### The pressure of MoS (zinc blende) as a function of volume per atom

For MoS (zinc blende), the pressure depends on the volume per atom. We look for the setting that gives -8.1 GPa, within 0.2 GPa, using PBE in VASP 6.6.1. The available settings are limited to 18.975, 22.576, 24.239, 26.346, 27.4 and 31.089 Å³. Other settings cannot be computed.

We start at 24.239 Å³. The result is -7.3 GPa. Here the result is too high. Since a smaller volume means a higher pressure, we can tell where to look rather than guess. The next run uses 26.346 Å³, and it yields -7.8 GPa. A linear estimate from the last two runs puts the target at about 27.6 Å³. The closest setting we can use is 27.4 Å³, and it gives -8.7 GPa. The settings 26.346 Å³ and 27.4 Å³ are neighbours, and the target of -8.1 GPa lies between their results. Neither result is within the tolerance, though. The closest is 26.346 Å³, with -7.8 GPa. A straight line between the two results reaches the target at about 26.7 Å³.